This search goes through 14 nitrogen-doped crystals to find one with a gap between filled and empty levels of 0.80 eV within 0.05 eV. Candidates are calculated one by one using PBEsol in VASP 6.6.1. The table below lists the change in volume per atom of each candidate, taken from earlier calculations.

| candidate | crystal structure | defect | change in volume (%) |
|---|---|---|---|
| HfTi3O8 | Pm | N-doped, cell of 24 atoms | 0.5 |
| Cs3TaO8 | I-42m | N-doped, cell of 24 atoms | 0.9 |
| Si3SnO8 | Cmmm | N-doped, cell of 48 atoms | 0.4 |
| CoSbS | P2_13 | N-doped, cell of 24 atoms | -2.4 |
| AlInCdO4 | R3m | N-doped, cell of 28 atoms | 0.3 |
| CdHgTeS | R3m | N-doped, cell of 28 atoms | -3.5 |
| MgSiO3 | C2/m | N-doped, cell of 30 atoms | 0.7 |
| HfSiSn2O8 | Cmmm | N-doped, cell of 24 atoms | 0.2 |
| ZrO2 | P4_2/mnm | N-doped, cell of 24 atoms | 0.9 |
| LiAlO2 | R-3m | N-doped, −0.75% biaxial strain in the (0001) plane, cell of 28 atoms | -0.3 |
| Si2SnC3 | P3m1 | N-doped, cell of 24 atoms | -1.0 |
| SnC | P6_3mc | N-doped, cell of 32 atoms | 0.3 |
| NiO | R-3m | N-doped, cell of 28 atoms | -0.7 |
| TiSiO4 | Cmmm | N-doped, cell of 24 atoms | 0.6 |

The choice is guided by what earlier results show for nitrogen-doped crystals: where the change in volume per atom is larger, the gap between filled and empty levels is mostly larger as well.

The first candidate is N-doped Si2SnC3, and its gap between filled and empty levels comes out as 0.00 eV. Too low. We pick N-doped Cs3TaO8, whose change in volume per atom is larger at 0.9 %, and obtain 1.25 eV. Fitting a straight line to the last two results gives a change in volume per atom of about 0.2 %. The best match left is N-doped HfSiSn2O8 (0.2 %), which comes out at 0.83 eV. This is the one we were looking for, found after three runs.